Solution sheet: biaxial strain in the (0001) plane and the density of In2CuSnO6 (P-6m2)

At which biaxial strain in the (0001) plane does the density of In2CuSnO6 (P-6m2) reach 6.76 g/cm³, within 0.01 g/cm³? Calculations with PBEsol in VASP 6.6.1 answer this. The choice of setting is limited to -1, -0.5, 0, +0.5 and +1 %.

Start at 0 %. The result is 6.74 g/cm³. The result is too low. Recall that stretching a crystal usually lowers its density. We therefore try -0.5 % and get 6.77 g/cm³. This is within the tolerance. The search ends. By interpolation, the exact value of 6.76 g/cm³ lies at about -0.333 %.